Calculations with PBEsol, performed in GPAW 26.7.0, are used to determine the thickness of a film with (001) faces at which Pd (fcc) attains a mean nearest-neighbour distance of 2.6951 Å, within 0.0020 Å. No settings other than 3.9, 7.8, 11.6 and 15.5 Å are accessible to calculation.

At 15.5 Å, the first run yields 2.7318 Å.

At the limit of the range the value obtained was higher than required. The search therefore moves inward to 7.8 Å, for which the calculation gives 2.7184 Å.

Since the last step moved toward the target without reaching it, the setting is taken further, to 3.9 Å, giving 2.6948 Å.

As this is within the tolerance of the target value, no further runs were made. The search required three runs.